Which of 8 films that contain aluminium reaches an electron affinity of 4.68 eV? A deviation of up to 0.02 eV is accepted. The candidates are calculated one after the other, using PBEsol in CP2K. Each crystal structure was first relaxed with r2SCAN. The present values were calculated afterwards.

Known values of the band gap from earlier calculations are listed for all candidates.

| candidate | crystal structure | film | band gap (eV) |
|---|---|---|---|
| Al2PN(11-20) | R3m | 6.9 Å | 1.301 |
| AlGa2In2P5(010) | Cm | 7.9 Å | 1.279 |
| AlGa2InP4(010) | Cm | 7.8 Å | 1.713 |
| Al2InSb3(100) | I-4m2 | 8.9 Å | 0.669 |
| Al3Ga2Sb4P(11-20) | R3m | 8.5 Å | 0.734 |
| AlGaAsN(11-20) | R3m | 7.1 Å | 0.426 |
| AlInCu2O4(10-10) | P-3m1 | 10.6 Å | 0.244 |
| Al2B3As5(100) | C2 | 8.2 Å | 0.763 |

Guide for the search: earlier results for films that contain aluminium. In these, the electron affinity is mostly smaller where the band gap is larger.

AlGa2InP4(010) is calculated first. It gives 3.97 eV. Since the value is too low, Al2InSb3(100) follows. Its band gap of 0.669 eV is smaller. The calculation gives 4.06 eV. The result falls short. The search moves to a smaller band gap. The candidate is AlInCu2O4(10-10), at 0.244 eV. The result is 4.68 eV. This crystal matches the target of 4.68 eV. The search is complete after three runs.